### Finding the biaxial strain in the (100) plane that gives FeAsS (P2_1/c) a chosen volume per atom

At which biaxial strain in the (100) plane does the volume per atom of FeAsS (P2_1/c) reach 13.763 Å³, to within 0.050 Å³? Calculations with PET-MAD-S 1.6 in UPET 0.3.1 are used to find out. The choice of settings is limited to -2, -1, 0, +1 and +2 %, and no further values can be calculated.

A first calculation at 0 % yields 14.236 Å³.

As things stand the result is too high. We know that stretching a crystal usually gives it more volume, and this points towards -2 %. That setting gives 13.776 Å³. The value lies inside the tolerance, so the search finishes with two runs.